Searching crystals of space group Cm that contain sulfur for a target Debye temperature

The target is a Debye temperature of 249.1 K, with a tolerance of 7.0 K, among 13 crystals of space group Cm that contain sulfur. Each candidate is calculated in turn with MACE-MPA-0 in MACE.

Known values of mean atomic mass for all candidates are listed here.

```
candidate    mean atomic mass (u)
Al3InS6                     38.81
AlGaIn6Te7S                106.93
ZnHg2Se2S                  109.43
Tl3AsSeS2                  118.74
ZnHg3Se2S2                 111.15
Sn4TeSe2S5                  76.72
Zr2Sn2SeS7                  60.27
MgHgS2                      72.25
MnHgS2                      79.91
Zn3Cd5S8                    63.42
Zn3HgSe2S2                  77.35
Mg5CdSe4S2                  51.16
Zr2Ti2SeS7                  48.46
```

Within crystals of space group Cm that contain sulfur, earlier results point to a lower Debye temperature for those with a higher mean atomic mass, in most cases. This serves as a guide in the search. Starting with Sn4TeSe2S5, the calculation gives 231.7 K. With the result too low, MgHgS2 follows, having a lower mean atomic mass of 72.25 u. It gives 216.1 K. The result for MgHgS2 moved away from the target, against the rule of thumb, so mean atomic mass is not all that counts. The search goes on. With the result too low, Zr2Sn2SeS7 follows, having a lower mean atomic mass of 60.27 u. It gives 257.3 K. Following a straight line through the previous two results, a mean atomic mass of about 62.65 u should hit the target. The candidate nearest to that is Zn3Cd5S8 (63.42 u), giving 249.5 K. Here the search is complete. This is the crystal that matches 249.1 K.